### Search among crystals that contain iron for a crystal with a prescribed net spin moment per atom

Calculations with VASP 6.6.1 at the TPSS level were carried out candidate by candidate to find which of 11 crystals that contain iron has a net spin moment per atom of 1.07 μB within 0.07 μB. Structural relaxation preceded these calculations and was done with PBEsol. The following table collects the densities of states near the Fermi level of the candidates, which are known from earlier calculations.

```
candidate           structure  DOS within 0.2 eV of the Fermi level (states/eV per atom)
BiFeO3       cubic perovskite                                                        0.5
FePd3              Cu3Au type                                                        0.8
MnFe2Ni2Pt3              Pmmm                                                        0.8
Fe2Ni2CuPt3              Pmmm                                                        0.8
Fe3Pd2                 I4/mmm                                                        0.7
FeCo                  WC type                                                        1.9
Fe3Pt2                 I4/mmm                                                        0.8
MnFeNi3Pd3              P-4m2                                                        0.7
Fe2CoNi                P4/mmm                                                        1.1
La2AlFeO6                 R-3                                                        0.5
Nb2CrFe                P4/mmm                                                        0.6
```

Among crystals that contain iron, a higher density of states near the Fermi level has mostly gone with a larger net spin moment per atom in earlier results, and the choice of candidates is guided by this. A first calculation for La2AlFeO6 gives 0.10 μB. The value lies below the target, and the next candidate, Fe2CoNi, has a higher density of states near the Fermi level of 1.1 states/eV per atom. It yields 1.96 μB. As the result is too high, Nb2CrFe was taken next because of its lower density of states near the Fermi level, 0.6 states/eV per atom, and it gives 0.09 μB. Being too low, this led us to a candidate with a higher density of states near the Fermi level, namely FePd3 (0.8 states/eV per atom), for which the calculation gives 1.09 μB. With this result, the search has found the crystal it was looking for, after four runs.